Question: at which share of Ca replaced by Zn does the density of CaO (rock salt) reach 5.4 g/cm³, within 0.2 g/cm³? We answer this with AM05 calculations in SIESTA. Only the settings 0, 25, 50, 75 and 100 % are available for runs.

The search begins at 75 %, with a result of 5.8 g/cm³. This is too high. One run does not show which way to go, so we try 100 % next. It gives 7.0 g/cm³. Wrong direction. A run at 50 %, on the other side, gives 4.8 g/cm³. The search ends without a match. The target, 5.4 g/cm³, falls between the results for the neighbouring settings 50 % and 75 %. Both miss it by more than the tolerance. 75 % comes closest, at 5.8 g/cm³. Interpolating linearly gives about 65 %.